At which biaxial strain in the (10-10) plane does the mean nearest-neighbour distance of HgS (P6_3mc) come to 2.5367 Å, within 0.0006 Å? We determine this with PBEsol in VASP. Only the settings -1.5, -1, -0.5 and 0 % are open to calculation.

The search begins at -0.5 %, where the result is 2.5447 Å. The current result is too high. It is known that stretching a crystal usually moves its atoms apart. The search accordingly steps to -1.5 %, where the value becomes 2.5366 Å. The value falls within the tolerance, and the search concludes here.